We want to find, among 9 crystals that contain tellurium, one with a formation energy of -0.8558 eV/atom, give or take 0.0300 eV/atom. I calculate the formation energy with PBE+D3(BJ) in GPAW for one candidate after the other.

Earlier calculations give the mean nearest-neighbour distance for every candidate, as follows:

\begin{tabular}{lrr}
\hline
candidate & structure & mean nearest-neighbour distance (Å) \\
\hline
NbWTe4 & Cm & 2.73 \\
GaTlTeSe & P-3m1 & 2.66 \\
GaIn3TeSe3 & Cm & 2.62 \\
Ga3InTe4 & P3m1 & 2.63 \\
CdTe & zinc blende & 2.81 \\
NbBiTe4 & P-6m2 & 2.96 \\
TiSnTe2S2 & Pm & 2.57 \\
Ti2TeS3 & P3m1 & 2.48 \\
Hf3V2Te2Se8 & P3m1 & 2.63 \\
\hline
\end{tabular}

Among crystals that contain tellurium, a larger mean nearest-neighbour distance has mostly gone with a higher formation energy in earlier results. That helped decide which candidate to try.

1. The first candidate was GaIn3TeSe3, with a formation energy of -0.4295 eV/atom.
2. Since the result is above the target, I moved to a smaller mean nearest-neighbour distance and took Ti2TeS3 (2.48 Å), which gave -1.1153 eV/atom.
3. From the two latest results, a straight line suggests a mean nearest-neighbour distance of roughly 2.53 Å. Among the remaining candidates, TiSnTe2S2 is closest with 2.57 Å. Its result was -0.6514 eV/atom.

The short version is that the search found nothing. Its guiding rule and the values we have so far point to a mean nearest-neighbour distance between 2.48 Å and 2.57 Å for the crystal we are after. Among the candidates still untried, none has a value in that interval. Of everything we computed, TiSnTe2S2 was nearest, at -0.6514 eV/atom.